**The minimum direct gap of crystals of space group C2/m compared with a target value**

The task is to find, among 9 crystals of space group C2/m, one with a minimum direct gap of 0.169 eV, to within 0.040 eV. Each candidate is calculated separately with rev-vdW-DF2 in CP2K 2026.2. The following table collects the formation energy of the candidates from earlier calculations.

| candidate | formation energy (eV/atom) |
|---|---|
| NbS2Cl2 | −1.238 |
| InSe | −0.490 |
| Sc2Al2GaN5 | −1.420 |
| SiGe4PbN8 | 0.079 |
| ZrHf3Se8 | −1.401 |
| YSc2Al2N5 | −1.699 |
| Ge6Te2SeS3 | −0.287 |
| ZrSiGe4N8 | −0.384 |
| Nb2Sn3S10 | −0.744 |

For crystals of space group C2/m, previous results suggest a simple guide: where the formation energy is higher, the minimum direct gap is mostly smaller. The candidates are picked with this in mind.

We begin with ZrHf3Se8. Its minimum direct gap comes out as 0.561 eV. That is too high, so the next candidate has a higher formation energy: Nb2Sn3S10, with −0.744 eV/atom. It gives 0.522 eV. The value is too high. A higher formation energy should help, so Ge6Te2SeS3 (−0.287 eV/atom) is next. Its result is 0.186 eV. The result for Ge6Te2SeS3, 0.186 eV, meets the target. In total the search needed three runs.